Mean nearest-neighbour distance of MgZnCd2S4 (Pmmm) as a function of pressure

This search uses PBE in the unnamed code to find out at which pressure the mean nearest-neighbour distance of MgZnCd2S4 (Pmmm) comes to 2.628 Å, within 0.004 Å. Runs can be done only at 0, 3, 6 and 9 GPa, and at no other settings.

The first run, at 0 GPa, gives 2.660 Å.

The value so far is too high. Since pressure usually brings the atoms closer together, the next run uses 3 GPa, which gives 2.629 Å. This result is within tolerance, and the search is done.